**The band gap of crystals that contain hafnium: locating a match**

The task: find, among 13 crystals that contain hafnium, a crystal whose band gap equals 0.650 eV to within 0.030 eV. vdW-DF-cx calculations in SIESTA 5.4.2 handle one candidate at a time. A relaxation with PBE+D3(BJ) provides the crystal structures used here.

The candidates and their known mean atomic masses:

```
candidate          mean atomic mass (u)
ZrHf4TeSe9 (P3m1)                 109.6
HfSnSe2S2 (Cm)                     86.5
HfSeS (P3m1)                       96.5
Hf3TaSe5S3 (Pm)                   100.6
Hf2Sn2Se3S5 (Cm)                   82.6
Hf3V2Se8S2 (P3m1)                  88.9
ZrHf3S8 (C2/m)                     73.6
ZrHfSn2S8 (Pm)                     63.6
ZrHfTiSe6 (P312)                   87.9
HfTe2 (CdI2 type)                 144.6
Hf2TiSnS8 (Cm)                     65.0
HfSnS4 (P3m1)                      70.9
ZrHfS4 (P2/m)                      66.3
```

Earlier results on crystals that contain hafnium guide the search. In that group, crystals whose mean atomic mass is higher mostly have a smaller band gap.

1. Hf2Sn2Se3S5 comes first. Its band gap is 0.784 eV.
2. Too high, so we turn to a higher mean atomic mass and pick Hf3V2Se8S2 (88.9 u). The result is 0.000 eV.
3. Fitting a straight line to the last two results places the target at a mean atomic mass of about 83.7 u. HfSnSe2S2, at 86.5 u, is the closest of those left, and its result is 0.632 eV.

The result satisfies the target 0.650 eV, so the search ends here. It takes three runs.